The question considered is which of 12 crystals of space group P4/mmm that contain carbon reaches a transverse speed of sound of 3.469 km/s, with a tolerance of 0.080 km/s. The transverse speed of sound is computed candidate by candidate, with PBEsol in the unnamed code. The table below lists, for each candidate, the mean nearest-neighbour distance obtained in earlier calculations.

| candidate | mean nearest-neighbour distance (Å) |
|---|---|
| NbVC2 | 2.15 |
| ZrVC2 | 2.19 |
| ZrCrCN | 2.18 |
| TaVC2 | 2.15 |
| TaNbV2C4 | 2.14 |
| Ta2NbVC4 | 2.19 |
| HfNbC2 | 2.26 |
| ZrHfSiC | 2.50 |
| HfNbCN | 2.23 |
| TiNbAsC | 2.38 |
| TiNbC2 | 2.18 |
| HfTiAsC | 2.38 |

In earlier results for crystals of space group P4/mmm that contain carbon, the transverse speed of sound was mostly lower when the mean nearest-neighbour distance was larger. This tendency is used to select among the candidates.

ZrVC2 is taken first. Its transverse speed of sound comes out as 5.361 km/s. As the result exceeds the target, the next candidate should have a larger mean nearest-neighbour distance. TiNbAsC, with 2.38 Å, yields 3.994 km/s. The value is above the target. Next comes a crystal with a larger mean nearest-neighbour distance: ZrHfSiC, at 2.50 Å. Its result is 3.393 km/s. After three runs, ZrHfSiC is found to meet the target, with 3.393 km/s.